# Finding the pressure that gives GePBr (P6_3mc) a chosen maximum zone-centre phonon frequency without LO shift

This part searches for a value of the pressure that brings the maximum zone-centre phonon frequency without LO shift of GePBr (P6_3mc) to 342.00 cm⁻¹. Results within 0.40 cm⁻¹ count as a match. The method is rev-vdW-DF2, and the program is VASP 6.6.1. The set of possible settings is 0, 1, 2 and 3 GPa, and no others can be run.

At 1 GPa, the first run gives 338.20 cm⁻¹. The result is below the target. With only one run, the direction is not yet known. A second run at 3 GPa gives 345.84 cm⁻¹. The last two runs define a straight line. This line reaches the target at roughly 2.0 GPa. The run at the nearest setting, 2 GPa, gives 342.17 cm⁻¹. This value is close enough to 342.00 cm⁻¹. No further runs are needed.